**Finding the biaxial strain in the (111) plane that gives Cu2O (Pn-3m) the wanted density**

The task is to find out at which biaxial strain in the (111) plane the density of Cu2O (Pn-3m) equals 6.001 g/cm³, within 0.007 g/cm³, using calculations with rigid-ion Morse in LAMMPS. One practical point before we go on: calculations can be done only at -1.2, 0, +1.2 and +2.4 %.

The first run, at +1.2 %, gives 6.058 g/cm³. The current result is too high. We can use what we know, namely that stretching a crystal usually lowers its density, to pick +2.4 % as the next setting. It gives 6.005 g/cm³. That is close enough to the target of 6.001 g/cm³, so the search stops here after two runs.